**Which of the crystals that contain nitrogen has the wanted band gap**

Question: which of 8 crystals that contain nitrogen has a band gap of 0.508 eV, within 0.090 eV? The band gap is calculated with r2SCANh in VASP, one candidate at a time.

Earlier calculations give the volume per atom of each candidate:

| candidate | structure | volume per atom (Å³) |
|---|---|---|
| CaHfN2 | R-3m | 12.9 |
| AlN | wurtzite | 10.3 |
| SrHfN2 | R-3m | 14.1 |
| HfZnN2 | R-3m | 11.0 |
| Al2PN | P3m1 | 14.9 |
| Ga3As2N | I-4m2 | 18.2 |
| MgWN2 | P6_3/mmc | 9.6 |
| MgMoN2 | P6_3/mmc | 9.6 |

For crystals that contain nitrogen, earlier results indicate that the band gap is mostly smaller where the volume per atom is larger. The search uses this to decide which candidate to try.

The search starts with MgMoN2. The result is 1.328 eV. Above the target. A larger volume per atom is needed, so HfZnN2 comes next, with 11.0 Å³. Its result is 2.643 eV. For HfZnN2, the value moved the wrong way. The volume per atom is not the only factor. The search goes on. To lower the value, a candidate with a larger volume per atom was selected. Al2PN, with 14.9 Å³, gave 0.490 eV. This is the crystal searched for. The search ends.